# How a crystal with a target bulk modulus is picked out from crystals that contain zinc

Among 11 crystals that contain zinc, the one with a bulk modulus of 97 GPa is to be found, to within 2 GPa. The candidates are calculated one at a time in LAMMPS with Stillinger-Weber. Before the search is started, the known values of mean nearest-neighbour distance for the candidates are listed, taken from earlier calculations.

| candidate | structure | mean nearest-neighbour distance (Å) |
|---|---|---|
| ZnCd3Te3Se | Amm2 | 2.6373 |
| Zn2CdTe2Se | P3m1 | 2.5809 |
| ZnCd3Te4 | P-43m | 2.7201 |
| Zn5CdHg2S8 | Pm | 2.3758 |
| Zn5CdSe2S4 | P3m1 | 2.3764 |
| Zn3Cd2HgSe6 | P3m1 | 2.5069 |
| Zn6TeSe5 | P3m1 | 2.4685 |
| Zn3Cd2Te5 | R3m | 2.6694 |
| ZnHgSe2 | Pna2_1 | 2.5028 |
| Zn6TeS5 | P3m1 | 2.3660 |
| Zn6Te5S | P31m | 2.5226 |

Earlier results for crystals that contain zinc show that those with a larger mean nearest-neighbour distance mostly have a lower bulk modulus. This is used to guide the choice of the next candidate. To begin with, the bulk modulus of ZnHgSe2 is calculated. It is 58 GPa. A smaller mean nearest-neighbour distance should bring the value up, so Zn6TeS5 is chosen, with 2.3660 Å. Its result is 105 GPa. From the last two results, a straight line suggests a mean nearest-neighbour distance of about 2.3893 Å. The candidate closest to this is Zn5CdSe2S4, with 2.3764 Å, and a value of 81 GPa is found. The value is too low. The next candidate is therefore Zn5CdHg2S8, whose mean nearest-neighbour distance of 2.3758 Å is smaller, and 85 GPa is found for it. The search ends without a match. From the results obtained so far and the rule used to guide the search, the wanted crystal is expected to have a mean nearest-neighbour distance between 2.3660 Å and 2.3758 Å, but none of the untried candidates falls in that range. The closest result, 105 GPa, was obtained for Zn6TeS5.